At which thickness of a film with (11-20) faces does the mean nearest-neighbour distance of AlInAsP (R3m) reach 2.4497 Å, within 0.0010 Å? We answer this with MACE-MPA-0 calculations in MACE. Calculations can be done at 6.2, 8.2, 10.3 and 12.4 Å only.

The search begins at 12.4 Å, which gives 2.4531 Å. The first run was at an end of the available range, and the result came out too high. This leaves settings on one side only. The next choice is 8.2 Å, which gives 2.4439 Å. Next is 10.3 Å, which lies between 8.2 Å and 12.4 Å, where the target is bracketed. It gives 2.4491 Å. That is close enough to 2.4497 Å. No further runs are needed.